Crystals of 5 elements screened for a target band gap

The question addressed here is which of 10 crystals of 5 elements reaches a band gap of 1.1 eV, with a tolerance of 0.1 eV. It is answered by calculating the band gap with LDA in VASP, candidate by candidate.

The following table lists the formation energy of the candidates, taken from previous calculations.

| candidate | structure | formation energy (eV/atom) |
|---|---|---|
| Zn5CdTeSe3S2 | Cm | -0.627 |
| Cs2TiIBrCl4 | I4mm | -1.937 |
| TaNbV2CN3 | P4mm | -1.159 |
| Ba2Ca2Hf3TiO12 | P-4 | -3.694 |
| BaSrTiSnO6 | P4mm | -3.079 |
| Ba5SrSnPbO2 | P4/mmm | -1.585 |
| AlGa3B2Sb5As | Cm | 0.143 |
| Na2SnBiAsS6 | P3 | -0.645 |
| Bi4Sb4Te10SeS | P1 | -0.175 |
| ZrHfTi2Si2Ge2 | Pm | -0.824 |

For crystals of 5 elements, previous results show a tendency for the band gap to be smaller where the formation energy is higher. This is used to guide the search. The initial calculation, for BaSrTiSnO6, returns 1.8 eV. That is too high, so the next candidate has a higher formation energy: Cs2TiIBrCl4, at -1.937 eV/atom. It gives 1.1 eV. This is close enough to the target of 1.1 eV, and the search concludes with this crystal after two runs.